Adjustment of the mean nearest-neighbour distance of HfTiPb2O6 (P4/mmm) through the pressure

Runs at different values of the pressure were performed with r2SCAN in the unnamed code in order to bring the mean nearest-neighbour distance of HfTiPb2O6 (P4/mmm) to 2.123 Å, within 0.001 Å. The set of settings for which runs are possible is limited to 0, 3, 6 and 9 GPa.

The initial run is performed at 0 GPa and gives 2.144 Å. Because pressure usually brings the atoms closer together, and the current value is too high, the search was moved to 3 GPa. There, 2.133 Å was obtained. The last two runs define a straight line that meets the target near 5.7 GPa. The closest setting that can be used is 6 GPa, which gives 2.124 Å. This is within the tolerance of the target, 2.123 Å, and the search was ended after three runs.